Which share of Li replaced by Cs gives LiBr (rock salt) a Young's modulus of 47.31 GPa, to within 2.00 GPa? Calculations with PBEsol in Quantum ESPRESSO are used to find out. Consider only 0, 25, 75 and 100 %, since runs at any other setting are not possible here.

The run at 75 % returns 16.09 GPa. The first value lies below the target. A second run at 100 % is needed to find the direction, and it yields 14.78 GPa. The value moved away from the target, so we turn to 25 % on the other side. The result is 23.03 GPa. Right direction, too small a step. At 0 % the calculation gives 46.77 GPa. The target is met at 0 %, where the calculation gives 46.77 GPa. This required four runs.